Which strain along [001] under uniaxial stress gives Pb5Te3SeS (I4mm) a volume per atom of 33.247 Å³, within 0.040 Å³? We address this with PBE calculations in Quantum ESPRESSO 7.5. Calculations are available only at -1.6, -0.8, 0, +0.8 and +1.6 %.

The first run, at −0.8 %, gives 32.629 Å³.

The result to date is too low. The next step follows from the fact that stretching a crystal usually gives it more volume. Setting 0 % gives 32.849 Å³.

The last two runs define a straight line. This line meets the target at about +1.45 %. We use +1.6 %, the nearest available setting, and obtain 33.266 Å³.

The search is complete after three runs, as this result lies within the tolerance.